Calculations with PBE+D3(BJ) in the unnamed code are used, one candidate at a time, to find which of 11 nitrogen-doped crystals that contain sulfur reaches a substitution energy of 2.85 eV, allowing 0.08 eV. The following table gives, for each candidate, the distance to the site's neighbours obtained in earlier calculations.

```
candidate   crystal structure                                                               defect  mean distance to neighbours (Å)
SnSeS                    P3m1                                            N-doped, cell of 36 atoms                            2.240
Pd2Te2SeS                P3m1                                            N-doped, cell of 36 atoms                            2.216
TiSnSeS3                 P3m1  N-doped, +1.6% biaxial strain in the (0001) plane, cell of 24 atoms                            2.167
TiReMo2S8                Pmm2                                            N-doped, cell of 24 atoms                            1.978
WMoS2O2                 P-6m2                                            N-doped, cell of 24 atoms                            1.971
TaMo3Se2S6                 Pm                                            N-doped, cell of 24 atoms                            2.001
GaIn3Se3S                P3m1    N-doped, −3% biaxial strain in the (0001) plane, cell of 32 atoms                            2.127
SnS2                CdI2 type  N-doped, +1.6% biaxial strain in the (0001) plane, cell of 27 atoms                            2.222
HfS2                CdI2 type                                            N-doped, cell of 27 atoms                            2.047
Pt2TeSe2S                  Pm                                            N-doped, cell of 24 atoms                            2.183
W2SeS3                   P3m1                                            N-doped, cell of 24 atoms                            2.017
```

Earlier results for nitrogen-doped crystals that contain sulfur point to a tendency for the substitution energy to be higher when the distance to the site's neighbours is larger, and the search makes use of this.

The search opens with N-doped WMoS2O2, for which the result is 1.48 eV. As the result is too low, the search moves to a larger distance to the site's neighbours and takes N-doped GaIn3Se3S (2.127 Å), which comes out at 2.80 eV. The result lies within the allowed deviation from the target, and this crystal ends the search.